The question is which of 10 films that contain tin has an ionisation energy of 4.76 eV, within 0.10 eV. I answer it by calculating the candidates one after another with PBEsol in VASP. The table below gives the band gap of each candidate, as known from earlier calculations.

| candidate | crystal structure | film | band gap (eV) |
|---|---|---|---|
| HfSnO4(010) | Cmmm | 13.7 Å | 1.760 |
| Ge3SnTe4(010) | Cm | 8.4 Å | 0.452 |
| LiInSn(110) | half-Heusler | 4.7 Å | 0.289 |
| ZnSnO3(001) | C2/m | 5.9 Å | 1.945 |
| ZnSnAs2(110) | I-42d | 8.3 Å | 0.412 |
| Cs2SnBr6(111) | Fm-3m | 6.2 Å | 1.781 |
| GeSnPbC(11-20) | P3m1 | 4.0 Å | 0.434 |
| Be5Sn5Sb4P6(110) | – | 10 Å, Sb at the surface | 0.430 |
| Si2Sn(11-20) | P3m1 | 6.2 Å, H-capped | 1.383 |
| SiGe4Sn(100) | Imm2 | 6.1 Å, H-capped | 1.004 |

To choose the next candidate, I relied on earlier results for films that contain tin: in these, a larger band gap mostly comes with a higher ionisation energy.

The first calculation, for ZnSnO3(001), gives 7.63 eV. Since the result is too high, I moved to Ge3SnTe4(010), whose band gap is smaller at 0.452 eV. The result is 4.53 eV. The value is below the target. I therefore chose SiGe4Sn(100), with its larger band gap of 1.004 eV, and got 4.57 eV. The value is too low. So the next pick is Si2Sn(11-20), whose band gap is larger, at 1.383 eV. It gives 4.75 eV. This crystal is the one that matches the target of 4.76 eV, so the search is complete.